Reaching a wanted density in In5Sb4As (R3m) by adjusting the strain along [0001] under uniaxial stress

For In5Sb4As (R3m), we look for the strain along [0001] under uniaxial stress that brings the density to 5.715 g/cm³, allowing a deviation of 0.008 g/cm³, and we do so by running PBEsol calculations in VASP 6.6.1. The calculations, however, can be carried out only at -3, -1.5, 0, +1.5 and +3 %, so any answer has to come from among these settings.

At 0 %, the first calculation gives a value of 5.656 g/cm³. We know that stretching a crystal usually lowers its density. With the current value too low, this points us toward -3 %, and the run there gives 5.741 g/cm³. Fitting a straight line to the last two points, we expect the target at about -2.1 %, so the next run is at -1.5 %, the nearest available setting. It yields 5.699 g/cm³. Between the neighbouring settings -3 % and -1.5 % the result passes through the target of 5.715 g/cm³, but neither of them lands within the tolerance. The best we can offer is -1.5 %, at 5.699 g/cm³. A straight line through the two results suggests that the target corresponds to roughly -2.1 %.